**Finding the strain along [0001] under uniaxial stress that gives Mo2TeS3 (P3m1) the density we want**

At what strain along [0001] under uniaxial stress does the density of Mo2TeS3 (P3m1) reach 6.105 g/cm³, to within 0.008 g/cm³? In this example we answer that question with PET-OMat-S+D3(BJ) calculations in UPET. Only the following settings are available for the runs: -1.5, -0.75, 0, +0.75 and +1.5 %.

The first run, at 0 %, gives 6.084 g/cm³. So far the value is too low. Since stretching a crystal usually lowers its density, the next setting to try is -0.75 %, which gives 6.124 g/cm³. Neither -0.75 % nor 0 % gives a result within the tolerance, even though the target of 6.105 g/cm³ lies between them and they are adjacent settings. The closest result is 6.124 g/cm³, from -0.75 %. If we join the two results with a straight line, the target is reached at about -0.39 %.